Which of the crystals that contain nitrogen has the formation energy I want?

Which of 12 crystals that contain nitrogen has a formation energy of -1.616 eV/atom, within 0.040 eV/atom? I calculated the formation energy with PET-OMat-S+D3(BJ) in UPET, one candidate at a time.

Before choosing, it helps to look at the mean nearest-neighbour distance of the candidates, which earlier calculations have already supplied. The table below gathers them.

```
candidate,structure,mean nearest-neighbour distance (Å)
AlB5AsN5,Cm,1.533
YInN2,P-4m2,2.213
Hf3Si3N8,Imm2,1.813
Si3Sn3N8,C2,1.800
ScAlN2,R-3m,2.107
YSc6InN8,C2/m,2.236
ScAlGaN3,P3m1,2.105
Sc3GaN4,C2/m,2.170
ScIn2N3,Cmc2_1,2.120
LaNbN2Cl2,R3m,2.329
Y2Sc2InN5,R3m,2.320
Y2Sc3In2N7,R3m,2.300
```

For crystals that contain nitrogen, earlier results show a clear tendency: a larger mean nearest-neighbour distance mostly comes with a lower formation energy. I let this guide the choice. I began with YInN2 and got -0.806 eV/atom. Since the value is too high, I chose LaNbN2Cl2, with a mean nearest-neighbour distance of 2.329 Å, which is larger. The result is -1.605 eV/atom. That value is what I was looking for, so the search ends with this crystal.